I searched 10 crystals of three elements for an effective hole mass of 0.469 mₑ, allowing 0.020 mₑ. The calculations were made with PBEsol+D3(BJ) in SIESTA, one candidate after another. The structures were not relaxed in these calculations but had been relaxed with r2SCAN before. Earlier calculations provide the band gap for all of the candidates, which I list here.

| candidate | band gap (eV) |
|---|---|
| Al3Ga5C6 (Pm) | 0.564 |
| ZnGeN2 (Pna2_1) | 1.962 |
| KInTe2 (I4/mcm) | 1.003 |
| Si2SnN4 (P2_1/m) | 2.286 |
| NaInTe2 (I4/mcm) | 0.646 |
| AlGa7C6 (Pm) | 0.352 |
| Si7SnC8 (P3m1) | 0.710 |
| Cd4HgS5 (R3m) | 0.638 |
| Zn2TeSe (I-42d) | 1.293 |
| Al3GaC3 (Pm) | 1.097 |

Earlier results for crystals of three elements show that those with a larger band gap mostly have a larger effective hole mass. I used this to guide the choice of candidates.

1. The search began with AlGa7C6, which gave 0.414 mₑ.
2. Since this falls short of the target, I turned to a crystal with a larger band gap, namely Al3Ga5C6 (0.564 eV), and obtained 0.468 mₑ.

This is the crystal I was looking for, so the search ends here.